The aim is to find, among 8 boron vacancies in crystals that contain arsenic, one with a defect formation energy of 1.14 eV to within 0.06 eV. Each candidate was calculated in turn with PET-OMat-S in UPET 0.3.1. Previous calculations provide the outward shift of the neighbours for every candidate, listed below.

| candidate | crystal structure | defect | mean outward shift of neighbours (Å) |
|---|---|---|---|
| BAs | zinc blende | B vacancy, cell of 31 atoms | -0.04 |
| GaB6As | C2 | B vacancy (site 11 of 12), cell of 31 atoms | -0.18 |
| B2AsN | P-4m2 | B vacancy, cell of 31 atoms | 0.37 |
| GaB5As6 | Pmm2 | B vacancy (site 3 of 3), cell of 23 atoms | 0.03 |
| AlB5As6 | Pm | B vacancy (site 4 of 5), cell of 23 atoms | 0.00 |
| Ga3BAs4 | P3m1 | B vacancy, cell of 31 atoms | 0.09 |
| GaB2AsN2 | Cm | B vacancy (2-fold site), cell of 35 atoms | 0.36 |
| AlBAs2 | P-4m2 | B vacancy, cell of 31 atoms | -0.02 |

The choice is guided by earlier results for boron vacancies in crystals that contain arsenic: in these, a larger outward shift of the neighbours usually comes with a lower defect formation energy. First up is the B vacancy in Ga3BAs4: its defect formation energy comes out at 0.17 eV. The result is below the target, so we moved to the B vacancy in BAs, whose outward shift of the neighbours is smaller at -0.04 Å. It gives 2.07 eV. From the last two runs, a linear estimate points to an outward shift of the neighbours of about 0.02 Å. The B vacancy in GaB5As6, with 0.03 Å, is closest among the rest and yields 1.78 eV. No crystal was found. On the evidence gathered and the rule steering the search, the outward shift of the neighbours ought to lie between 0.03 Å and 0.09 Å, and no untried candidate has an outward shift of the neighbours in that range. The best result was the B vacancy in GaB5As6's, at 1.78 eV.